## Screening of films with (100) faces that contain silicon for a target work function

Sought: which of 14 films with (100) faces that contain silicon has a work function of 2.681 eV, within 0.070 eV. The work function is calculated with r2SCAN in the unnamed code, one candidate at a time.

Earlier calculations give the following values of mean nearest-neighbour distance for the candidates.

```
candidate,crystal structure,film,mean nearest-neighbour distance (Å)
Ti2NiPtSi2(100),Pmn2_1,5.6 Å,2.3881
NiPtSiGe(100),Pmn2_1,10.7 Å,2.3379
TiSiGe(100),C2/c,6.4 Å,2.5586
HfTiMo2Si4(100),C2/m,12.5 Å,2.4770
ThPt2Si2(100),P4/nmm,6.4 Å,2.5541
CoIrSiGe(100),P2_1,13.8 Å,2.3122
PdSi(100),Pnma,8.3 Å,2.4049
ZrNi2Si2(100),I4/mmm,5.6 Å,2.3297
NiRuSi2(100),Pmn2_1,6.0 Å,2.2826
Pt6Si3GeSn2(100),–,"8 Å, Sn at the surface",2.4667
Zr2Ni5Pd5Si5Ge3(100),–,"8 Å, Zr at the surface",2.3749
Ir3Si2C(100),–,"8 Å, C at the surface",2.1944
Zr2Hf4Si3(100),–,"10 Å, Zr at the surface",2.6812
La2GaCo2Si(100),–,"8 Å, Ga at the surface",2.4562
```

Among films with (100) faces that contain silicon, a larger mean nearest-neighbour distance has mostly gone with a smaller work function in earlier results. The choice is guided by this.

First candidate: Zr2Ni5Pd5Si5Ge3(100). Result: 3.876 eV. Above target, so the next candidate has a larger mean nearest-neighbour distance: TiSiGe(100) at 2.5586 Å, giving 4.310 eV. The result for TiSiGe(100) moved away from the target, against the rule of thumb. So the mean nearest-neighbour distance is not all that counts. The search continues. To bring the result down, Zr2Hf4Si3(100) is calculated next, with a larger mean nearest-neighbour distance of 2.6812 Å. It gives 2.719 eV. This crystal is the one sought, and the search ends.